Using PET-OMAD-S in UPET 0.3.1, we calculate the maximum zone-centre phonon frequency without LO shift of one candidate after another from 10 crystals that contain silicon until one comes within 20.00 cm⁻¹ of 311.02 cm⁻¹. The mean atomic mass of each candidate is known already. The values are these:

```
candidate   structure  mean atomic mass (u)
ZrVSi2           Pmmm                 49.58
Si2GeSn3N8         C2                 42.64
W2MoSi6          C222                 70.24
HfMoSi          P-62m                100.84
ZrHf2TiSi4         Pm                 76.05
Pd6SiGe2          P-6                 90.21
Ti3NbSi3Ge         Pm                 49.17
SnSiO4           Cmmm                 35.13
Ag4HgRh2Si        R3m                108.25
WMoSi2Ge2        P4mm                 80.20
```

Earlier results for crystals that contain silicon show that those with a higher mean atomic mass mostly have a lower maximum zone-centre phonon frequency without LO shift. This guides the choice of the next candidate.

For the first candidate, W2MoSi6, the maximum zone-centre phonon frequency without LO shift comes out at 410.84 cm⁻¹. As the result lies above the target, the next choice is WMoSi2Ge2, with a higher mean atomic mass of 80.20 u. It gives 366.74 cm⁻¹. From the last two results, a straight line suggests a mean atomic mass of about 92.78 u. The remaining candidate closest to this is Pd6SiGe2 (90.21 u), giving 323.10 cm⁻¹. This is the crystal that was sought, so the search stops after three runs.